To find a crystal with a transverse speed of sound of 3.39 km/s (tolerance 0.10 km/s) among 11 crystals that contain tin, we calculated candidates individually with PET-OMat-S in UPET 0.3.1. Values of the mean nearest-neighbour distance from earlier calculations are available for all candidates and are collected in the table below.

| candidate | structure | mean nearest-neighbour distance (Å) |
|---|---|---|
| NiAuSn2 | P3m1 | 2.6353 |
| SiSn3S8 | C2 | 2.3001 |
| Si9Sn | Cm | 2.3830 |
| CsSnF3 | cubic perovskite | 2.6002 |
| Si10GeSn8C | P1 | 2.3752 |
| SiSn4 | R-3m | 2.7284 |
| GeSn3O8 | P-4m2 | 2.0097 |
| MnCoSn2O6 | R3 | 2.0776 |
| Si3SnO8 | Immm | 1.8120 |
| Ag2HgSnSe2S2 | Cm | 2.5389 |
| Cu2WSnO6 | R-3 | 1.9899 |

The choice of the next candidate was based on earlier results for crystals that contain tin, in which a larger mean nearest-neighbour distance mostly accompanies a lower transverse speed of sound.

The first candidate, Si3SnO8, gives a transverse speed of sound of 5.27 km/s. Being too high, the value calls for a larger mean nearest-neighbour distance. For SiSn3S8, with 2.3001 Å, the result is 1.92 km/s. Assuming a linear relation between the last two points, the target corresponds to a mean nearest-neighbour distance of roughly 2.0859 Å. Among the candidates left, MnCoSn2O6 is closest at 2.0776 Å, and it yields 3.39 km/s. No other candidates were needed, because this crystal meets the target of 3.39 km/s within the tolerance.